The task is to find, among 10 crystals of four elements, a crystal whose elastic constant C11 is 472 GPa within 20 GPa. Each candidate is calculated in turn with PET-OMAD-S, using UPET. From earlier calculations, the candidates have the following formation energies:

| candidate | structure | formation energy (eV/atom) |
|---|---|---|
| Hf2TiC2N | P3m1 | -1.3277 |
| Zn2SiSnSb4 | I-4 | 0.0165 |
| YSc2Al2N5 | R3m | -1.6328 |
| Cu2GeSnP4 | I-4 | -0.0287 |
| ZrMoCN | R3m | -0.8455 |
| CaMg2SbN | P4/mmm | -0.8440 |
| Zn5Te2SeS2 | I-4m2 | -0.5852 |
| Ga2In4Sb5N | P3m1 | 0.0727 |
| Sc3GaIn4N8 | P3m1 | -0.7243 |
| Ga2BSbAs2 | I-4m2 | 0.0597 |

Among crystals of four elements, a higher formation energy mostly goes with a lower elastic constant C11, as earlier results show. The search uses this to pick candidates. For the first candidate, Zn5Te2SeS2, the result is 107 GPa. Too low, so we move to a lower formation energy. For Hf2TiC2N, with -1.3277 eV/atom, the result is 464 GPa. That meets the tolerance. The search ends here after two runs.